The question here concerns CdRh2Pb3 (Fmm2): for what share of Pb replaced by Ge is its density equal to 9.8 g/cm³, within 0.2 g/cm³? I address it with SevenNet-0, as implemented in SevenNet. Calculations are available only at the following settings: 0, 33.3, 66.7 and 100 %.

I started the search at 100 %, where the value comes out as 8.7 g/cm³. I began at one end of the range of settings, and the result there was too low. All remaining candidates lie on the opposite side, so the second run uses 33.3 %. It gives 10.8 g/cm³. Drawing a straight line through the two most recent points, I expect the target at about 65 %. The nearest setting I can use is 66.7 %, giving 9.9 g/cm³. This lies within the tolerance of the target, so I end the search here, after three runs.

For reference, I collect every run from this section in the following table, in the order in which they were carried out.

| share replaced (%) | density (g/cm³) |
|---|---|
| 100 | 8.7 |
| 33.3 | 10.8 |
| 66.7 | 9.9 |